Question: which biaxial strain in the (010) plane gives MgGeN2 (P2_1/c) a mean nearest-neighbour distance of 1.900 Å, within 0.001 Å? It is answered by runs with revTPSS in VASP 6.6.1. Only the following settings are available: -2, -1, 0, +1 and +2 %.

At +2 %, the first run gives 1.916 Å.
So far the result is too high, and stretching a crystal usually moves its atoms apart. This points to +1 % as the next setting. It gives 1.910 Å.
By a linear estimate from the last two runs, the target lies near −0.7 %. The closest setting available, −1 %, gives 1.901 Å.
Since this lies within the tolerance of the target value, no further runs are needed.

Below is a summary of all runs, kept in the order in which they were performed.

<table>
<tr><th>strain (%)</th><th>mean nearest-neighbour distance (Å)</th></tr>
<tr><td>2</td><td>1.916</td></tr>
<tr><td>1</td><td>1.910</td></tr>
<tr><td>−1</td><td>1.901</td></tr>
</table>